For BaHfTi2O6 (P4/mmm), I searched for the pressure that sets its mean nearest-neighbour distance to 2.0287 Å, within 0.0020 Å, using r2SCAN in VASP. Only the following settings could be computed: 0, 4, 8 and 16 GPa.

The first calculation, at 0 GPa, comes out at 2.0727 Å. So far the value was too high. It is well established that pressure usually brings the atoms closer together, so the next setting to try was 4 GPa, and it gave 2.0607 Å. By a straight line through the last two points, the target should lie around 14.7 GPa. At 16 GPa, the nearest setting, the result is 2.0300 Å. This is within the tolerance, so the search is over.